The question is which biaxial strain in the (001) plane brings the volume per atom of Si (diamond) to 19.72 Å³, within 0.03 Å³. It is answered with r2SCAN in VASP 6.6.1. Values are available at -2.4, -1.6, -0.8 and 0 %. Other settings have no entries.

The first run, at 0 %, gives 20.12 Å³.

The current value is too high. The next setting is -1.6 %, because stretching a crystal usually gives it more volume. The result is 19.71 Å³. This is within the tolerance. The search ends here.